# Finding the pressure that gives Hf2TiO6 (P-3m1) a chosen lattice parameter a

For Hf2TiO6 (P-3m1), the question is which pressure brings the lattice parameter a to 3.48 Å, within 0.01 Å. Runs with r2SCAN in the unnamed plane-wave code settle it. Only a discrete set of settings can be examined here, namely 0, 5, 10, 15 and 20 GPa.

The first run, at 0 GPa, gives 3.54 Å. It helps here to recall that pressure usually shortens the lattice parameters. The value obtained so far is too high, so the next run uses 10 GPa, on the side this indicates, and yields 3.50 Å. The last two runs, joined by a straight line, point to roughly 15.0 GPa. At 15 GPa, the nearest available setting, the result is 3.48 Å. With this result inside the tolerance, the search is complete. It took three runs.